# Screening crystals of space group Pmm2 by minimum direct gap

Goal: find which of 15 crystals of space group Pmm2 has a minimum direct gap of 1.18 eV, within 0.08 eV. We calculate the minimum direct gap one candidate at a time with PBE in VASP. The table below gives the formation energy of each candidate, taken from earlier calculations.

```
candidate     formation energy (eV/atom)
BaTiH2S2                         -0.8982
Al3GaAs2P2                       -0.5059
Ba2GaPO6                         -2.2693
Si11Ge                            0.0076
Zn3HgSe2S2                       -0.5863
Zr2HfSiO8                        -2.9572
AuSn2BiO6                        -1.0294
CdPbTeSe                         -0.3874
Al3AsP2                          -0.5766
ScAl2InN4                        -0.9407
Ta2O5                            -2.8104
Sr2TaBiO6                        -2.4413
LiTi2BiO6                        -2.4839
MgZn3O4                          -1.7377
Al2In2SbAs2P                     -0.2861
```

Earlier results for crystals of space group Pmm2 show that those with a higher formation energy mostly have a smaller minimum direct gap, which helps pick the next candidate. The first run is Zn3HgSe2S2, giving 0.58 eV. Too low, so we chose AuSn2BiO6, with a lower formation energy of -1.0294 eV/atom. It gives 0.79 eV. A straight line through the last two results puts the target at a formation energy of about -1.8523 eV/atom. Of those left, MgZn3O4 (-1.7377 eV/atom) is closest, and it gives 1.17 eV. This one fits 1.18 eV within the tolerance, so the search ends here after three runs.